Finding the right pressure for the volume per atom of ZnCo3NiCu3 (P-6m2)

The aim was a volume per atom of 10.72 Å³ for ZnCo3NiCu3 (P-6m2), within 0.02 Å³, by adjusting the pressure. All runs were PBEsol calculations in VASP. I should mention that I'm limited to 0, 2, 4, 6 and 8 GPa, and runs at any other setting aren't possible.

The first run, at 0 GPa, gave 11.04 Å³. So far the value had come out too high. As pressure lowers the volume per atom, the sensible next step was 2 GPa, and that run gave 10.92 Å³. A straight line through the last two runs reaches the target at about 5.3 GPa. The nearest available setting is 6 GPa, which gave 10.72 Å³. That falls within the tolerance, so no further runs were needed.

Below is a summary of each run mentioned above, kept in the order I ran them.

| pressure (GPa) | volume per atom (Å³) |
|---|---|
| 0 | 11.04 |
| 2 | 10.92 |
| 6 | 10.72 |